Sought here is the strain along [110] under uniaxial stress that gives Fe7Ni (Im-3m) a uniaxial stress of -3.10 GPa within 0.70 GPa. The values come from MACE-MPA-0 in MACE 0.3.16. Sampling is restricted to -3, -1.5, +1.5 and +3 %, with nothing in between.

First run: +1.5 %, giving 3.59 GPa.

The value so far is too high. Since more stretching needs more tensile stress, the next run moves to -1.5 %, which gives -3.46 GPa.

The target of -3.10 GPa is met within the tolerance, and the search is complete after two runs.

For exactly -3.10 GPa, interpolation gives about -1.35 %.